Among 12 crystals that contain niobium, we search for one whose maximum zone-centre phonon frequency without LO shift is 886 cm⁻¹ within 20 cm⁻¹. The candidates are calculated one by one with LDA, using VASP 6.6.1.

We start from results that are already available. Earlier calculations give the following values of volume per atom for the candidates.

\begin{tabular}{lrr}
\hline
candidate & structure & volume per atom (Å³) \\
\hline
Nb3V3Sn2 & R32 & 16.2 \\
LiNbO3 & R3c & 10.2 \\
TaNbN2 & P4/mmm & 10.3 \\
ScNbO4 & P-4m2 & 10.3 \\
TaNb & CsCl type & 17.4 \\
NbB2 & P6/mmm & 9.0 \\
NaNbSeS & P-6m2 & 18.1 \\
NbAlCo2 & P4/mmm & 12.1 \\
NbAlPb2O6 & P4/mmm & 11.9 \\
TaNbSi2 & Pmmm & 15.2 \\
NbV & CsCl type & 15.0 \\
NbAl3 & I4/mmm & 15.4 \\
\hline
\end{tabular}

In crystals that contain niobium, as earlier results show, the maximum zone-centre phonon frequency without LO shift mostly decreases as the volume per atom becomes larger. This served as our guide in the search.

Our first candidate, NbAlPb2O6, gives a maximum zone-centre phonon frequency without LO shift of 739 cm⁻¹.

The last result falls short, so we go to LiNbO3, where the volume per atom is smaller (10.2 Å³). The calculation gives 890 cm⁻¹.

Since this crystal meets the target, we stop here.